Which strain along [001] under uniaxial stress puts the mean nearest-neighbour distance of ZnIn2 (I4/mcm) at 2.942 Å, within 0.001 Å? Calculations with PBE in GPAW settle it. Runs are only available at 0, +0.8, +1.6 and +2.4 %.

Starting at +2.4 %: 2.950 Å. The value is too high, and since stretching a crystal usually moves its atoms apart, the next run uses +1.6 %. It gives 2.943 Å. That is close enough, so the search stops after two runs.